### Finding a chosen transverse speed of sound among crystals that contain arsenic

Which of these 12 crystals that contain arsenic has a transverse speed of sound of 2.427 km/s, within 0.070 km/s? The transverse speed of sound is calculated with PBE+D3(BJ) in VASP 6.6.1, one candidate at a time.

For each candidate, the mean nearest-neighbour distance is known from earlier calculations:

| candidate | structure | mean nearest-neighbour distance (Å) |
|---|---|---|
| PtAs2 | Pa-3 | 2.452 |
| Al4As3P | Cm | 2.409 |
| AsPTe2Se | R3m | 2.743 |
| Al3As2P | I-4m2 | 2.413 |
| Al2SbAs | P-4m2 | 2.529 |
| Al2BiAs | P-4m2 | 2.559 |
| AsI3 | P-31m | 2.866 |
| GaAs | wurtzite | 2.457 |
| GaAs | zinc blende | 2.460 |
| As2Te2Se | R3m | 2.782 |
| Mg2AsI | R3m | 2.602 |
| Al4Sb3As | P-43m | 2.562 |

As a guide, earlier results show that crystals that contain arsenic with a larger mean nearest-neighbour distance mostly have a lower transverse speed of sound.

The search starts with Al4As3P, which gives 3.510 km/s.

That is above the target. Next comes Mg2AsI, with a larger mean nearest-neighbour distance of 2.602 Å, and it gives 1.709 km/s.

A straight line through the last two results puts the target at a mean nearest-neighbour distance of about 2.525 Å. Of the candidates left, Al2SbAs comes nearest, at 2.529 Å, and gives 2.901 km/s.

The last two results, joined by a straight line, suggest a mean nearest-neighbour distance of about 2.558 Å. Next is therefore Al2BiAs, at 2.559 Å, the nearest remaining candidate, giving 2.388 km/s.

The result falls within the tolerance, so this crystal is the answer and no more candidates need checking.